Using r2SCAN in VASP, we determined the share of Ga replaced by Si required for the lattice parameter a of GaAu (Pnma) to equal 6.310 Å within 0.010 Å. Runs are available at 0, 6.25, 12.5 and 25 % and at no other settings.

At 25 %, the initial run gave a value of 6.373 Å. An extreme setting was used for the first run, and its value exceeded the target. The remaining candidates therefore all lay to one side of it. Moving to 6.25 % gave 6.114 Å.

Since the target falls between the values obtained at 6.25 % and 25 %, we chose 12.5 %, which lies between them, and obtained 6.305 Å. With this value inside the tolerance, the search was concluded. An interpolation between the runs indicates that 6.310 Å itself would be obtained at roughly 13.42 %.

A complete record of these runs, given in the order in which they were performed, appears in the table below.

```
share replaced (%)  a (Å)
25                  6.373
6.25                6.114
12.5                6.305
```